Using MACE-MPA-0 in MACE, we will search for the pressure at which the lattice parameter b of SrCaPI (Pmm2) comes to 4.5342 Å, allowing a deviation of 0.0200 Å. Keep in mind that runs can only be done at the following settings: 0, 1.5, 3 and 4.5 GPa.

To begin, a run at 0 GPa yields 4.8392 Å. So far the value is too high. Since pressure usually shortens the lattice parameters, the next setting should lie on the side this points to, so we try 1.5 GPa. It gives 4.7036 Å.

A straight line through the last two runs reaches the target at about 3.4 GPa. The nearest available setting is 3 GPa, which gives 4.5467 Å. Here the result matches the target of 4.5342 Å within the tolerance, and the search ends.